Calculations with PET-OMat-S in UPET serve to find the biaxial strain in the (0001) plane that brings the maximum zone-centre phonon frequency without LO shift of LaGa2 (P6/mmm) to 241.0 cm⁻¹, to within 1.0 cm⁻¹. Calculations are available only at -1.5, -0.75, 0, +0.75 and +1.5 %, so the answer must be chosen from these settings.

At +0.75 %, the starting point, the result is 226.1 cm⁻¹. The value is too low so far, and the direction of change is not yet known, so 0 % is tried next. The result is 233.3 cm⁻¹.

A linear estimate from the last two results puts the target at about -0.80 %, so the run is made at -0.75 %, the closest setting available, and gives 241.0 cm⁻¹. The result is within the tolerance, which ends the search after three runs.

All runs discussed so far are collected in the following table in chronological order.

\begin{tabular}{lr}
\hline
strain (\%) & max. phonon at Γ, no LO shift (cm⁻¹) \\
\hline
0.75 & 226.1 \\
0 & 233.3 \\
-0.75 & 241.0 \\
\hline
\end{tabular}